The question is at which strain along [100] under uniaxial stress the density of MgZnCu (Imma) reaches 5.688 g/cm³, within 0.005 g/cm³. This is answered by calculations with PBEsol in VASP. The available settings are limited to 0, +1, +2 and +3 %.

The first run, at 0 %, gives 5.758 g/cm³.

The value so far is too high. Since stretching a crystal usually lowers its density, the next run uses +2 %, which gives 5.690 g/cm³. The target of 5.688 g/cm³ is thus met within tolerance, and the search stops here.